At which biaxial strain in the (100) plane does the minimum direct gap of Sc2Se3 (Pnma) reach 1.696 eV, within 0.006 eV? We answer this with a series of PBE0 calculations in VASP 6.6.1. All structures had previously been relaxed with r2SCAN, a different method from the one used for the properties. Because the runs could be performed only at -2, -1, 0, +1 and +2 %, the search for the wanted value is restricted to these settings.

A first calculation at 0 % gives 1.732 eV.
The result lies above the target, and with only one run the direction is unknown, so a second run follows at +2 %, giving 1.777 eV.
From the last two runs, a linear estimate puts the target at roughly −1.6 %. At −2 %, the closest setting available, the result is 1.655 eV.
A straight line through the last two runs reaches the target at about −0.7 %. The nearest available setting is −1 %, which gives 1.698 eV.
The value is therefore acceptable, and the search concludes after four runs in total.